For LiAlSi (half-Heusler), find the pressure that gives a volume per atom of 16.66 Å³, to within 0.10 Å³. You compute each setting with PBEsol in GPAW. You can run the calculation only at 0, 2.5, 5, 7.5 and 10 GPa.

At 7.5 GPa, the first calculation yields 15.68 Å³.

The current value is too low. From physics we know that pressure lowers the volume per atom, so 2.5 GPa is the sensible next choice. It yields 16.63 Å³.

The value is within the tolerance, and the search ends after two runs.